Among 12 films with (100) faces, one with an ionisation energy of 4.90 eV is sought. The tolerance is 0.10 eV. Calculations use LDA in GPAW and cover one candidate per run. The crystal structures had been relaxed with PBE before these calculations. Input data: the band gap of each candidate, from earlier calculations.

```
candidate             crystal structure                     film  band gap (eV)
Ga3As2N(100)                       Imm2                    7.6 Å            1.1
Al5P4N(100)                        Imm2                    7.5 Å            1.4
Sr3Cd3Ge3Te8S4(100)                   –   13 Å, S at the surface            0.7
SiO2(100)                      P4_12_12                   10.2 Å            2.2
Al3Ga2As5(100)                     Imm2                    6.1 Å            0.3
Ga2InAsP2(100)                        –   8 Å, As at the surface            1.2
AlGaWO6(100)                    P-42_1m                    9.2 Å            1.3
Na2MgZnSb2(100)                       –   9 Å, Mg at the surface            0.3
VAlO4(100)                        I-4m2                    5.5 Å            0.7
Si(100)                            C2/m         10.4 Å, H-capped            1.1
Sr3Cd3Ge3Te8Se4(100)                  –  13 Å, Se at the surface            0.7
SnPbSe2(100)                     P4/nmm                    6.5 Å            0.5
```

Among films with (100) faces, a larger band gap mostly goes with a higher ionisation energy. Earlier results show this. The search uses it as a guide.

The search starts with Na2MgZnSb2(100). The calculated ionisation energy is 3.67 eV. Since the value is too low, Sr3Cd3Ge3Te8S4(100) follows. Its band gap of 0.7 eV is larger. The calculation gives 5.57 eV. The last result is too high. A crystal with a smaller band gap is next. This is SnPbSe2(100), with a band gap of 0.5 eV. It gives 4.81 eV. This crystal matches the target of 4.90 eV. The search is complete after three runs.